# How the biaxial strain in the (0001) plane sets the maximum zone-centre phonon frequency without LO shift of MgZnO2 (R-3m)

Calculations with PBE, run in VASP, are used to find the biaxial strain in the (0001) plane that brings the maximum zone-centre phonon frequency without LO shift of MgZnO2 (R-3m) to 528.72 cm⁻¹, allowing 1.00 cm⁻¹ either way. The choice is limited, as the calculations can be carried out only at -2.4, -1.6, -0.8 and 0 %.

We begin at -1.6 %, which yields 536.27 cm⁻¹. Too high, then. Since one result says nothing about the direction of change, a further run follows at 0 %, producing 521.71 cm⁻¹. The linear estimate from the two latest runs is about -0.77 %. Running at -0.8 %, the nearest possible setting, gives 528.94 cm⁻¹. The result is within the tolerance, so the search finishes after three runs.